## Searching among crystals that contain molybdenum for a target density

The task is to find which of 11 crystals that contain molybdenum has a density of 4.5 g/cm³, within 0.3 g/cm³. The density is calculated one candidate at a time with PET-OMat-S in UPET 0.3.1.

For each candidate, the mean atomic mass is already known, as listed below.

| candidate | mean atomic mass (u) |
|---|---|
| MoSiGe (P2_1/m) | 65.55 |
| NbNi6Mo (P2_1/m) | 67.63 |
| Ca2NiMoO6 (Fm-3m) | 33.08 |
| NbMoO5 (I4mm) | 38.41 |
| TiMoGe4 (P4/mmm) | 72.39 |
| TaNbMo2 (Heusler) | 116.44 |
| NiMo (P4/mmm) | 77.32 |
| NiWMo (P3m1) | 112.83 |
| CoPtMo6 (Pm-3) | 103.71 |
| VCo2Ni2Mo (C2) | 63.69 |
| CuMoN2 (P6_3/mmc) | 46.88 |

For crystals that contain molybdenum, earlier results suggest a trend: the mean atomic mass and the density tend to rise together, so those with a higher mean atomic mass mostly have a higher density. This guides which one to pick.

The first candidate is NiMo, and its density comes out at 9.8 g/cm³. The value is too high. Going to a lower mean atomic mass leads to Ca2NiMoO6 at 33.08 u, which gives 4.6 g/cm³. This crystal is the answer, since its result is within the tolerance of the target.